Using UPET with PET-OMAD-S, we calculate the minimum optical phonon frequency of 9 crystals of space group P-4m2, one at a time, until one reaches 65.26 cm⁻¹ within 2.00 cm⁻¹.

For each candidate, the bulk modulus is already known from earlier calculations:

<table>
<tr><th>candidate</th><th>bulk modulus (GPa)</th></tr>
<tr><td>Si7Sn</td><td>78.9</td></tr>
<tr><td>GePb4C3</td><td>69.4</td></tr>
<tr><td>Mg3HgS4</td><td>56.5</td></tr>
<tr><td>Al4Cu11Ag</td><td>131.4</td></tr>
<tr><td>Si2GeSn</td><td>65.8</td></tr>
<tr><td>InB3P4</td><td>125.8</td></tr>
<tr><td>MgZnTe2</td><td>41.1</td></tr>
<tr><td>AlIn3As4</td><td>54.9</td></tr>
<tr><td>SiGe2Pb</td><td>54.5</td></tr>
</table>

In earlier results for crystals of space group P-4m2, candidates with a higher bulk modulus were mostly those with a higher minimum optical phonon frequency. This informs which one we try next. The first candidate is AlIn3As4, with a minimum optical phonon frequency of 44.71 cm⁻¹. The result is below the target. Next is Si7Sn, with a higher bulk modulus of 78.9 GPa, giving 65.57 cm⁻¹. This is the crystal we were after, which completes the search.